**Finding the biaxial strain in the (0001) plane that gives Sb2TeSe2 (R3m) the wanted mean nearest-neighbour distance**

The goal is a mean nearest-neighbour distance of 2.932 Å, within 0.002 Å, for Sb2TeSe2 (R3m). The setting to adjust is the biaxial strain in the (0001) plane, and each run uses PBE+D3 in Quantum ESPRESSO 7.5. You may choose from -2, -1, 0, +1 and +2 %, and no other settings are possible.

The search begins at +2 %, which gives 2.942 Å. So far the result is too high, and it is known that stretching a crystal usually moves its atoms apart. The search therefore continues with +1 % and obtains 2.932 Å. Since this is within the tolerance, no further runs are needed. In total the search took two runs.